We seek, among 12 crystals that contain sulfur, a crystal with a maximum zone-centre phonon frequency without LO shift of 313 cm⁻¹. A deviation of 9 cm⁻¹ is accepted. Each candidate is calculated separately with MACE-MPA-0, using MACE. Below, the candidates appear with their known mean atomic mass.

| candidate | structure | mean atomic mass (u) |
|---|---|---|
| NaW2S4 | P2/m | 74.1 |
| ZrP2S6 | Fdd2 | 38.4 |
| GaIn3Te2S2 | F222 | 91.7 |
| CsS2O6 | Fd-3m | 32.6 |
| Mg6CuS7 | R-3m | 31.0 |
| ScCu2PS2 | I4/mmm | 44.5 |
| La2AlGaS6 | P4/mmm | 56.7 |
| Nb2S5 | C2 | 49.4 |
| HfSn3S8 | R-3m | 65.9 |
| Ge2SnS3 | C2/m | 60.0 |
| ZnTl2SiS4 | C2/m | 78.8 |
| Mg3Cd5SeS7 | P3m1 | 58.6 |

Earlier results for crystals that contain sulfur show a pattern. Those with a higher mean atomic mass mostly have a lower maximum zone-centre phonon frequency without LO shift. This guides the choice of candidates.

The first candidate is La2AlGaS6. Its maximum zone-centre phonon frequency without LO shift comes out as 389 cm⁻¹. The result lies above the target. We therefore turn to a crystal with a higher mean atomic mass: HfSn3S8, at 65.9 u. Its value is 324 cm⁻¹. A linear estimate from the last two results points to a mean atomic mass near 67.5 u. The closest candidate left is NaW2S4, with 74.1 u. Its value is 376 cm⁻¹. The result for NaW2S4 moved away from the target, against the rule of thumb. The mean atomic mass is not all that counts. The search continues. With the result above the target, ZnTl2SiS4 is calculated next, as its mean atomic mass of 78.8 u is higher. This yields 369 cm⁻¹. The value is too high. A higher mean atomic mass is called for, so GaIn3Te2S2 comes next (91.7 u). The result is 310 cm⁻¹. The search is complete after five runs. This is the crystal sought.